Adjustment of the volume per atom of Al3Cu3Ru4 (Cm) by variation of biaxial strain in the (001) plane

At which biaxial strain in the (001) plane does Al3Cu3Ru4 (Cm) attain a volume per atom of 13.14 Å³, within 0.01 Å³? The question was addressed by a series of PBEsol calculations in VASP. Only the settings -0.8, 0, +0.8 and +1.6 % can be used for the runs.

The first setting tested was 0 %, giving 12.98 Å³. Because stretching a crystal usually gives it more volume, a result that is too low indicates on which side the next setting lies. +1.6 % was therefore run, giving 13.14 Å³. With this result inside the tolerance, the search was concluded after two runs.